Using SIESTA with vdW-DF-C09, candidates from 8 crystals that contain molybdenum are calculated one by one until one has a density of states near the Fermi level of 0.9 states/eV per atom within 0.1 states/eV per atom. All crystal structures had been relaxed with PBEsol before these calculations. Known values of mean atomic mass for the candidates are as follows.

\begin{tabular}{lr}
\hline
candidate & mean atomic mass (u) \\
\hline
TiMo2 (cubic Laves) & 79.92 \\
IrMo3 (Pm-3n) & 120.02 \\
Ta2WMo2C5 (P3m1) & 79.77 \\
AgPtMo6 (Pm-3) & 109.83 \\
MoP (WC type) & 63.46 \\
Ti2Mo2CN (Imm2) & 52.28 \\
CoMo3 (Pm-3n) & 86.70 \\
HfMoN2 (P-6m2) & 75.61 \\
\hline
\end{tabular}

Guiding the choice is a trend from earlier results for crystals that contain molybdenum: those with a higher mean atomic mass mostly have a higher density of states near the Fermi level. First up: Ta2WMo2C5, with a density of states near the Fermi level of 0.4 states/eV per atom. Since the result falls short of the target, AgPtMo6 follows, with a higher mean atomic mass of 109.83 u, and yields 0.9 states/eV per atom. This is the crystal that was looked for. It meets 0.9 states/eV per atom, and the search needed two runs.